# Selection by minimum direct gap within a set of crystals of two elements

Among 12 crystals of two elements, the crystal with a minimum direct gap of 2.39 eV, within 0.20 eV, was searched for by calculating candidates individually with LDA in GPAW. The structures were not relaxed in this step but had already been optimised with r2SCAN+D3(BJ). Below, the candidates are listed together with their previously known mean atomic mass.

| candidate | structure | mean atomic mass (u) |
|---|---|---|
| GeF4 | C2/c | 29.72 |
| ZrSe2 | P2_1/c | 83.06 |
| Sb2Se3 | C2/m | 96.09 |
| BeCl2 | Ibam | 26.64 |
| Se2C | rutile | 56.65 |
| HCl | Cmc2_1 | 18.23 |
| PI3 | R-3 | 102.92 |
| GeAs | C2/m | 73.78 |
| BeCl2 | fluorite | 26.64 |
| SnS2 | CdI2 type | 60.94 |
| BiS2 | C2/m | 91.03 |
| ZrCl4 | P2/c | 46.60 |

Earlier data for crystals of two elements suggest that the mean atomic mass and the minimum direct gap vary in opposite directions: where the mean atomic mass is higher, the minimum direct gap is mostly smaller. The choice of candidates followed this pattern. The initial candidate was GeF4, whose minimum direct gap came out at 5.53 eV. To lower the value, a candidate with a higher mean atomic mass was selected. GeAs, with 73.78 u, gave 0.23 eV. A linear estimate based on the two latest results puts the target near a mean atomic mass of 55.82 u. The nearest remaining candidate is Se2C, with 56.65 u, which yielded 2.29 eV. This crystal thus satisfies the target of 2.39 eV and concludes the search.